**Search over the share of N replaced by P for a specified lattice parameter a in TaNb3N4 (Pmm2)**

This workflow searches for the share of N replaced by P that brings the lattice parameter a of TaNb3N4 (Pmm2) to 2.979 Å (tolerance 0.020 Å). Each run is a PET-OMat-S calculation in UPET. The permitted settings are fixed at 0, 25, 75 and 100 %, and no other values can be requested.

The first run, at 100 %, gives 3.334 Å.

The first run used a setting at the end of the available range, and its result was too high. Only settings on one side therefore remain, and the next to try is 75 %, which gives 3.246 Å.

The step was not large enough. Going on to 25 % gives 3.062 Å.

A straight line through the last two runs reaches the target at about 2 %. The nearest available setting is 0 %, which gives 2.971 Å.

The result is close enough to 2.979 Å, and the search stops here after four runs.